For Ti2W5 (C2/m), we searched for the strain along [010] under uniaxial stress at which the volume per atom equals 16.402 Å³ to within 0.010 Å³, using EAM as implemented in LAMMPS. Runs could be performed only at -1.6, -0.8, 0, +0.8 and +1.6 %.

The first run, at -0.8 %, gives 16.251 Å³. At this point the value is too low. It is known that stretching a crystal usually gives it more volume. Following this, we chose 0 %, which gives 16.301 Å³. The linear estimate based on the last two runs is about +1.62 %. At +1.6 %, the nearest setting available, the result is 16.396 Å³. That result lies within the tolerance, so the search stops after three runs.

To make the procedure easier to follow, the runs described above are listed here in the order they were made.

| strain (%) | volume per atom (Å³) |
|---|---|
| -0.8 | 16.251 |
| 0 | 16.301 |
| 1.6 | 16.396 |